The question here is at which pressure the mean nearest-neighbour distance of Ti (hcp) reaches 2.8289 Å, within 0.0020 Å. I answer it with calculations using PBEsol in the unnamed plane-wave code. Runs are possible only at the following settings: 0, 1.5, 3 and 4.5 GPa.

The run at 0 GPa comes out at 2.8397 Å.

The value so far is too high. Since pressure usually brings the atoms closer together, the next run moves to 1.5 GPa, which gives 2.8285 Å.

That is close enough to the target of 2.8289 Å, and the search stops after two runs.

To reach exactly 2.8289 Å, the interpolation between runs suggests about 1.45 GPa.